### Which share of Cl replaced by I gives CrCl3 (single layer) the band gap we want?

I want the band gap of CrCl3 (single layer) to come to 2.52 eV, within 0.05 eV, and I search for the share of Cl replaced by I that achieves this with r2SCAN calculations in GPAW. The crystal structures come from an earlier relaxation with PBE. You can choose among 0, 16.7, 66.7, 83.3 and 100 %, since these are the settings at which runs can be done.

At 83.3 %, the first result is 1.56 eV.
Since the result is too low and one run shows no direction, I add a run at 66.7 %. It gives 1.66 eV.
That step was in the right direction, though too small. At 16.7 %, further along, I get 2.01 eV.
I keep going the same way, to 0 %, since the last step was right but too short. It yields 2.51 eV.
Close enough: the search finishes here, after four runs in total.